At which pressure does the density of Se (C2/m) come to 6.24 g/cm³, within 0.03 g/cm³? The question was answered with r2SCAN calculations carried out in VASP. Runs are available at 0, 1.5, 3, 4.5 and 6 GPa and at no other settings, which means the setting in question can only be one of these.

A first calculation at 0 GPa yields 5.72 g/cm³. It is known that pressure raises the density. With the current value too low, this pointed the search toward 1.5 GPa, and the run there gave 5.87 g/cm³.

Drawing a straight line through the two most recent points puts the target at roughly 5.2 GPa, and the run at 4.5 GPa, the nearest available setting, yields 6.13 g/cm³. From a straight line through the last two runs, the target should be reached at about 5.8 GPa. The next run is therefore made at 6 GPa, the nearest setting available, and gives 6.24 g/cm³. Since the value is within the tolerance, the search ends at this run, having used four runs in total.